### Finding the biaxial strain in the (110) plane at which Nb6PdPt (P4/mmm) reaches a target in-plane stress

We sought the biaxial strain in the (110) plane at which the in-plane stress of Nb6PdPt (P4/mmm) reaches 1.1 GPa, within 0.2 GPa, using PET-OMAD-S calculations in UPET. Within this study, runs can be made at -1, -0.5, +0.5 and +1 % and at no other setting.

At +1 %, the initial calculation yields 2.2 GPa.

At this stage the result was too high. It is known that more stretching needs more tensile stress, so +0.5 % was chosen next, giving 1.1 GPa. Since this result is within the tolerance, no further runs were needed. In total, the search took two runs.